The question was which biaxial strain in the (001) plane brings the density of states near the Fermi level of ZrFe2Si2 (I4/mmm) to 1.00 states/eV per atom, give or take 0.02 states/eV per atom. I answered it with LDA runs in FLEUR MaX-R8.1. I didn't relax the structures with the method used here. They had been relaxed with PBEsol beforehand. The calculations can only be done at -2.4, -1.2, 0, +1.2 and +2.4 %, so those are the values to pick from.

First I tried 0 %. The result was 0.80 states/eV per atom. That is too low. One run doesn't tell which way to go, so I ran a second one at +2.4 %. It gave 0.61 states/eV per atom. A linear estimate from the last two runs puts the target near −2.5 %. I used −2.4 %, the closest setting available. The result was 1.00 states/eV per atom. This lies within the tolerance of the target. The search took three runs.